For Zn3SeS2 (P6_3mc), I need the pressure that brings the density to 4.77 g/cm³, within 0.02 g/cm³. The runs use Stillinger-Weber in LAMMPS 22 Jul 2025. The available settings are 0, 2, 4, 6 and 8 GPa, and nothing in between.

First run, at 4 GPa: 4.69 g/cm³.

So far the result is too low. I know that pressure raises the density. That points to 8 GPa, and there I got 4.83 g/cm³.

A linear estimate gives about 6.3 GPa. I take 6 GPa, the nearest setting, and get 4.76 g/cm³.

This result is within the tolerance, so no further runs are needed.